**Looking through films that contain cadmium for a given surface energy**

We look among 10 films that contain cadmium for one with a surface energy of 0.34 J/m², within 0.03 J/m². The surface energy is calculated with MACE-MPA-0+D3(BJ) in MACE 0.3.16, one candidate after another.

Earlier calculations provide the mean nearest-neighbour distance of every candidate. These values are collected in the following table.

| candidate | crystal structure | film | mean nearest-neighbour distance (Å) |
|---|---|---|---|
| MgZnCdTe3(10-10) | P6_3mc | 3.9 Å | 2.686 |
| Zn4CdTeSe4(100) | Imm2 | 8.2 Å | 2.465 |
| AlInCdO4(11-20) | R3m | 8.4 Å | 1.977 |
| Mg5CdO6(100) | C2/m | 9.2 Å | 2.078 |
| CdBiS2Br(100) | C2/m | 19.9 Å | 2.634 |
| Cd2P3I(001) | C2/c | 7.4 Å | 2.485 |
| Be4CdSe5(100) | I-4m2 | 5.6 Å | 2.236 |
| Zn3Cd2Se2S3(11-20) | R3m | 4.0 Å | 2.345 |
| ZnCdTe2(010) | Cm | 11.1 Å | 2.675 |
| CdAg2SiTe4(100) | I-42m | 9.4 Å | 2.605 |

Earlier results for films that contain cadmium show that those with a larger mean nearest-neighbour distance mostly have a lower surface energy. We use this to guide the choice among the candidates.

The search opens with Be4CdSe5(100), which gives 0.64 J/m².

Too high. Following the rule of thumb, we move to a larger mean nearest-neighbour distance and calculate Zn3Cd2Se2S3(11-20) (2.345 Å), which gives 0.45 J/m².

A straight line through the last two results puts the target at a mean nearest-neighbour distance of about 2.408 Å. Of the candidates left, Zn4CdTeSe4(100) comes nearest, at 2.465 Å, and it gives 0.46 J/m².

For Zn4CdTeSe4(100) the value has moved the wrong way, although the mean nearest-neighbour distance suggested otherwise. This is a reminder that the mean nearest-neighbour distance is only a rough guide, and the search continues. To bring the value down, the next candidate is CdAg2SiTe4(100), with a larger mean nearest-neighbour distance, namely 2.605 Å. Its result is 0.65 J/m².

Here the rule of thumb fails, since CdAg2SiTe4(100) lies further from the target than before. Other factors besides the mean nearest-neighbour distance play a part, and the search continues. We are above the target, so a crystal with a larger mean nearest-neighbour distance comes next. For MgZnCdTe3(10-10), with 2.686 Å, the value is 0.33 J/m².

Since the result falls within the tolerance, the search ends with this crystal.